Calculations with PBE0@PBE in GPAW are run on 16 crystals that contain sulfur in turn. The aim is a minimum direct gap of 2.15 eV. The tolerance is 0.07 eV. Before these calculations, the structures had been relaxed with PBE+D3(BJ). For all candidates, the mean atomic mass is known in advance. It is listed in the following table.

```
candidate	structure	mean atomic mass (u)
GeSnSe2S2	Pm	68.9
Mo4Se5S3	P3m1	72.9
Ga3Se2S	Cm	66.5
GaS	P6_3mc	50.9
WMoS4	C2/m	68.0
Ga3InS4	P3m1	56.5
GaSBr	Pmmn	60.6
MoSeS	P-3m1	69.0
Sb2S2IBr	Pmn2_1	85.7
Al2SeS	P-3m1	41.2
Au2WS4	P-42m	100.9
Zr2Se3S3	Pm	64.4
W2Se3S	P2/m	106.1
Ga7InSe7S	P3m1	74.2
SiSeS	P3m1	46.4
Li2H2SO	Pm	10.7
```

Earlier results for crystals that contain sulfur show that those with a higher mean atomic mass mostly have a smaller minimum direct gap. This guides the choice of candidates. The first candidate is GaSBr. Its minimum direct gap comes out as 3.01 eV. This result is too high. The next candidate therefore has a higher mean atomic mass. It is Ga7InSe7S, with a mean atomic mass of 74.2 u. Its result is 2.11 eV. This crystal meets the tolerance. The search among candidates is complete.